The aim is to find the biaxial strain in the (0001) plane that brings the minimum direct gap of BaTiO3 (R3m) to 4.37 eV within 0.02 eV. We calculate this with HSE06 in VASP 6.6.1. Before these calculations, the crystal structures are relaxed with PBEsol. We compute this quantity only at -1, 0, +1 and +2 %.

A first calculation at 0 % gives 4.15 eV. This is too low, and a single run does not show which way to go, so we add a second run at +1 %, which gives 4.28 eV.

From a linear estimate, the target lies at about +1.7 %. The nearest setting we can use is +2 %, and it yields 4.37 eV. The value at +2 %, 4.37 eV, satisfies the target, so we stop after three runs.